At what strain along [1-100] under uniaxial stress does GaN (wurtzite) reach a density of 5.822 g/cm³, within 0.007 g/cm³? Calculations with optB88-vdW in SIESTA 5.4.2 can answer that, as follows. Of all the settings one might want, only -2.4, -1.2, 0, +1.2 and +2.4 % can actually be computed.

I started at 0 %, which gives 5.858 g/cm³. Here it helps to recall that stretching a crystal usually lowers its density. The value is currently too high, so the next run uses +2.4 % and gives 5.780 g/cm³. Fitting a straight line to the last two runs gives roughly +1.1 %. Taking the nearest available setting, +1.2 %, the result is 5.819 g/cm³. That falls within the tolerance around the target, which ends the search.